I looked for the biaxial strain in the (100) plane at which Ba3Cd2As4 (C2/m) has a volume per atom of 29.14 Å³, within 0.02 Å³. The runs used CHGNet 0.3.0+D3(BJ) in the chgnet package. Keep in mind that the settings are limited to -1, -0.5, 0, +0.5 and +1 %.

The starting point was −1 %, which gave 28.91 Å³. We are too low at this point. It is known that stretching a crystal usually gives it more volume. That points to 0 %, which gives 29.14 Å³. This lies within the tolerance of the target. The search took two runs.